Which biaxial strain in the (001) plane gives Ta2O5 (C2/c) a volume per atom of 11.852 Å³, within 0.010 Å³? Each run is a PBEsol calculation in VASP 6.6.1. The available settings are -1.5, -1, -0.5 and 0 %, and no runs can be made at other values.

First run at 0 %: 11.998 Å³.

So far the result is too high. Because stretching a crystal usually gives it more volume, the search moves to −0.5 %. The result there is 11.925 Å³.

From a linear estimate, the target lies at about −1.00 %. Running the nearest setting, −1 %: 11.853 Å³.

That is near enough to 11.852 Å³, so the search ends after three runs.

Runs, in the order made:

```
strain (%)	volume per atom (Å³)
0	11.998
-0.5	11.925
-1	11.853
```